This section follows a search for the share of Li replaced by Ag that gives LiBeP (P4/nmm) a volume per atom of 14.08 Å³, within 0.09 Å³, the volume per atom being calculated with PBE in GPAW. It should be kept in mind that the available settings are restricted to 0, 25, 50, 75 and 100 %, and no calculation can be performed between or beyond them.

The first run, at 25 %, gives 13.52 Å³. This is too low, and since a single run does not show which way to go, a second run is made at 50 %. It gives 13.86 Å³. Taking the last two results as lying on a straight line gives an estimate of about 66 % for the target. The closest setting available is 75 %, where the calculation gives 14.32 Å³. No available setting gives a result within the tolerance. The target 14.08 Å³ falls between the results for the neighbouring settings 50 % and 75 %, yet both remain too far from it. Of these, 50 % comes closest, at 13.86 Å³. Interpolating linearly between them, the target would be reached near 62 %.

The table below summarises the full sequence of runs just described, from the first to the last.

```
share replaced (%)  volume per atom (Å³)
25                                 13.52
50                                 13.86
75                                 14.32
```